# A search through films that contain tin for a wanted value of ionisation energy

Calculations with HSE03 in VASP, one candidate at a time, are used to find which of 14 films that contain tin has an ionisation energy of 9.183 eV, within 0.200 eV. The structures were not relaxed with the same method: that step was done earlier with PBEsol. Earlier calculations give the band gap of each candidate, listed in the table below.

| candidate | crystal structure | film | band gap (eV) |
|---|---|---|---|
| ZnSnSb2(110) | I-42d | 8.9 Å | 0.383 |
| Ge2SnTe3(010) | Cm | 4.2 Å | 0.768 |
| Ge2SnSe2S(11-20) | P3m1 | 7.9 Å | 1.126 |
| Si3Ge2Sn(11-20) | P3m1 | 4.0 Å, H-capped | 2.580 |
| Si3SnF(100) | – | 13 Å, H-capped, F at the surface | 1.169 |
| TiSnS4(110) | Imma | 5.0 Å | 1.385 |
| TiSnO4(100) | I-4m2 | 3.8 Å | 4.151 |
| SnSe(110) | rock salt | 12.6 Å | 0.596 |
| GeSnTe2(010) | Cm | 6.4 Å | 0.473 |
| SnSiO4(100) | P-42_1m | 8.9 Å | 3.443 |
| Sn2SeS(110) | – | 8 Å, S at the surface | 1.006 |
| Si3SnH(100) | – | 13 Å, H-capped, H at the surface | 1.303 |
| SnO2(001) | Pa-3 | 10.2 Å | 1.723 |
| GeSnO4(010) | P2_1/c | 4.6 Å | 3.312 |

Earlier calculations on films that contain tin show that the ionisation energy mostly increases with the band gap. This rule, which we apply only to films that contain tin, guides the choice.

Our first choice is Si3SnF(100), which gives 7.036 eV.

The result is below the target. The next candidate should have a larger band gap, so we take GeSnO4(010) (3.312 eV) and obtain 9.216 eV.

The result fits the target of 9.183 eV, so this is the crystal we wanted. In all, the search took two runs.